Share of Ba replaced by Sr as a means of setting the volume per atom of Ba4BiSb (I4mm)

The aim is to determine the share of Ba replaced by Sr for which Ba4BiSb (I4mm) attains a volume per atom of 39.9 Å³, within a tolerance of 0.3 Å³. The calculations are carried out in VASP 6.6.1 with PBEsol. Calculations are available only at the following settings: 0, 25, 50, 75 and 100 %.

Starting at 100 %, the value obtained is 37.1 Å³. At the extreme setting used first, the value was too low. This leaves only the settings on one side to be tried. The run at 50 % gives 40.0 Å³. With this result inside the tolerance, the search is complete after two runs. By interpolation between the results, the setting for exactly 39.9 Å³ is estimated at about 51.7 %.